Choosing from films that contain aluminium by ionisation energy

To find which of 12 films that contain aluminium comes within 0.090 eV of an ionisation energy of 6.157 eV, I ran PBE in the unnamed plane-wave code for one candidate at a time. Below is the mean nearest-neighbour distance of each candidate, taken from earlier calculations.

```
candidate             crystal structure                     film  mean nearest-neighbour distance (Å)
AlIn4Sb3As2(11-20)                  R3m                    6.8 Å                                 2.70
Al2O3(001)                         C2/m                   11.0 Å                                 1.78
Al2AsP(11-20)                       R3m                    9.9 Å                                 2.39
Sc3Al2N5(100)                      C2/m                   10.4 Å                                 2.04
GaAlP2(11-20)                      P3m1                    5.8 Å                                 2.35
ScAl2InO6(010)                   P2_1/c                    5.1 Å                                 1.86
AlInSbAs(11-20)                    P3m1                   15.3 Å                                 2.57
Al5Ga5In5Sb6As9(010)                  –  10 Å, Sb at the surface                                 2.54
Al2Ga2Sb3As(11-20)                  R3m                   10.8 Å                                 2.60
AlGaTeO6(100)                   P-42_1m                    9.1 Å                                 1.90
AlGaInAs3(010)                     Imm2                   10.4 Å                                 2.51
Al2BiAs(11-20)                     P3m1                   12.8 Å                                 2.54
```

For films that contain aluminium, earlier results show a lower ionisation energy mostly in those with a larger mean nearest-neighbour distance. The search follows this.

AlInSbAs(11-20) comes first. The calculation gives 4.844 eV.

The result is below the target, so I took GaAlP2(11-20), with a smaller mean nearest-neighbour distance of 2.35 Å. It gives 5.730 eV.

That is too low, so the next candidate has a smaller mean nearest-neighbour distance: Sc3Al2N5(100), at 2.04 Å. It gives 4.480 eV.

Against the rule of thumb, Sc3Al2N5(100) moved the value away from the target. The mean nearest-neighbour distance evidently does not decide alone. I continued from there. Since the value is too low, the next choice is Al2O3(001), whose mean nearest-neighbour distance is smaller at 1.78 Å. The result is 6.551 eV.

A linear estimate through the last two results puts the mean nearest-neighbour distance at about 1.83 Å. The nearest remaining crystal, ScAl2InO6(010) at 1.86 Å, gives 6.121 eV.

So this crystal is the one that was wanted, and no further candidates need to be checked.